### Selecting from point defects in crystals that contain oxygen by substitution energy

Which of 10 point defects in crystals that contain oxygen reaches a substitution energy of 2.96 eV, within 0.30 eV? To answer this, the substitution energy is computed with r2SCAN in the unnamed plane-wave code for one candidate at a time.

The following table gives the change in volume per atom of the candidates, taken from calculations made earlier.

| candidate | crystal structure | defect | change in volume (%) |
|---|---|---|---|
| Cd2SnO4 | Pbam | Al-doped, cell of 28 atoms | -2.786 |
| LiNbO3 | R-3 | S-doped, cell of 40 atoms | 3.876 |
| Sc9Al3O2 | P-3m1 | Zn-doped, cell of 28 atoms | -0.388 |
| Li2MnO3 | C2/m | P-doped, cell of 36 atoms | 5.548 |
| AlAgO2 | Pna2_1 | Pb-doped, cell of 32 atoms | 4.406 |
| BaSrTa2O6 | P4/mmm | F-doped, cell of 40 atoms | 0.622 |
| AlCuO2 | P6_3/mmc | Se-doped, cell of 32 atoms | 5.343 |
| Si3GeO8 | C2 | Al-doped, cell of 48 atoms | 1.786 |
| Sr2ZnMoO6 | I4/m | Ta-doped, cell of 40 atoms | 0.319 |
| Cu2GeO4 | I4_1/amd | F-doped, cell of 28 atoms | 1.127 |

For point defects in crystals that contain oxygen, a larger change in volume per atom has mostly been found together with a higher substitution energy in earlier results. The search uses this to decide which candidate to calculate next.

The first calculation, for Se-doped AlCuO2, yields 11.09 eV. This is too high, so the next candidate should have a smaller change in volume per atom. The choice is Zn-doped Sc9Al3O2, whose change in volume per atom is -0.388 %, and it gives 0.36 eV. A straight line through the last two results puts the target at a change in volume per atom of about 1.001 %. Of the remaining candidates, F-doped Cu2GeO4 comes closest with 1.127 %, and it gives -0.38 eV. The result for F-doped Cu2GeO4 moved away from the target, against the rule of thumb, which shows that change in volume per atom is not all that matters. The search continues. Since the result lies below the target, a crystal with a larger change in volume per atom is taken next: S-doped LiNbO3, at 3.876 %, which gives 3.57 eV. Since the result lies above the target, a crystal with a smaller change in volume per atom is taken next: Al-doped Si3GeO8, at 1.786 %, which gives 2.83 eV. This crystal satisfies the target within the tolerance, which ends the search after five runs.